The task: find the pressure at which ZrO2 (fluorite) has a band gap of 3.37 eV, give or take 0.01 eV. Calculations with PBEsol, run in GPAW, will answer it. You cannot pick any value you like here. Runs are possible at 0, 4, 8, 12 and 16 GPa, and at no other settings.

Starting at 12 GPa, the result is 3.44 eV. That is too high. With only one run, we do not yet know which way to go, so a second run is made at 4 GPa. It gives 3.37 eV. Since this lies within the tolerance, no further runs are needed.